## Locating the uniaxial strain along z that sets the energy above the undeformed crystal of TlBiS2 (R-3m)

We searched for the uniaxial strain along z at which the energy above the undeformed crystal of TlBiS2 (R-3m) equals 0.8 meV/atom to within 0.2 meV/atom. All runs used PBE as implemented in the unnamed plane-wave code. Only the settings -3, -2.4, -1.8, -1.2 and −0.6 % can be computed.

The first run, at −2.4 %, gave 3.0 meV/atom.

So far the result is too high. It is known that the energy rises as the crystal is deformed further. The search therefore moves to −1.2 %. There the value is 0.7 meV/atom. The run at −1.2 % gave 0.7 meV/atom, which meets the target of 0.8 meV/atom. The search took two runs.